**Finding the biaxial strain in the (010) plane that gives TaMo3Se8 (Imm2) the density I want**

To find the biaxial strain in the (010) plane at which TaMo3Se8 (Imm2) has a density of 7.95 g/cm³ (within 0.01 g/cm³), I ran a series of GFN1-xTB calculations with tblite 0.8.0. The choice is restricted to -1, -0.5, 0, +0.5 and +1 %, since those are the only settings at which runs can be made.

At 0 %, the first result is 7.81 g/cm³. Because stretching a crystal usually lowers its density, a result that is too low points toward -1 %. Running that setting gives 7.95 g/cm³. That meets the target within the tolerance, so we can stop here.